**The maximum zone-centre phonon frequency without LO shift of MgSc2O4 (R3m) as a function of pressure**

The aim is to find the pressure that brings the maximum zone-centre phonon frequency without LO shift of MgSc2O4 (R3m) to 710.2 cm⁻¹, to within 3.0 cm⁻¹. Calculations use PBEsol in VASP. Runs can only be done at 0, 2.5, 5 and 10 GPa.

Starting at 0 GPa, the calculation yields 650.4 cm⁻¹. Because the first run already sat at one end of the range and came out too low, the search can only move to one side. With 5 GPa, the result is 680.6 cm⁻¹.

Linearly, the last two runs point to about 9.9 GPa. Running at 10 GPa, the nearest available, yields 709.2 cm⁻¹. The target of 710.2 cm⁻¹ is thus met within the tolerance after three runs.